# Finding the biaxial strain in the (0001) plane at which SnS2 (CdI2 type) reaches a target minimum direct gap

We sought the biaxial strain in the (0001) plane at which the minimum direct gap of SnS2 (CdI2 type) reaches 1.21 eV, within 0.03 eV, using LDA calculations in SIESTA. Only the settings -0.8, 0, +0.8 and +1.6 % are accessible in the present set of runs.

We started at +0.8 %, which gives 1.01 eV.

The value falls short of the target, and with a single run the direction is unknown. At 0 %, a second calculation gives 1.22 eV.

The result agrees with the target of 1.21 eV within the tolerance, so the search stopped here.

Between the runs, interpolation places 1.21 eV at about +0.038 %.